# Searching crystals of two elements for a chosen effective hole mass

Among 13 crystals of two elements, which has an effective hole mass of 2.635 mₑ? We accept a deviation of 0.090 mₑ. The effective hole mass comes from GLLB-SC calculations in GPAW 26.7.0, one candidate at a time. The geometries come from an earlier relaxation with PBEsol. The minimum direct gap of every candidate is known from earlier calculations. The table lists them.

```
candidate	structure	minimum direct gap (eV)
FeS2	Pnnm	2.2
AlP	wurtzite	3.9
AgCl	rock salt	4.4
CdF2	P6_222	7.6
OsSb2	Pnnm	1.0
CsF	rock salt	10.6
SiO2	Fddd	9.8
CdS	wurtzite	2.5
Si3N4	P6_3/m	7.3
CaF2	fluorite	13.3
BeTe	zinc blende	4.9
ZnO	wurtzite	2.3
CO2	I-42d	12.1
```

Earlier results on crystals of two elements show minimum direct gap and effective hole mass rising together in most cases. So a larger minimum direct gap points to a larger effective hole mass.

First comes FeS2, with a result of 0.721 mₑ. That is too low. So we take a crystal with a larger minimum direct gap: CsF, at 10.6 eV. It gives 2.653 mₑ. So this crystal is the one. The search took two runs.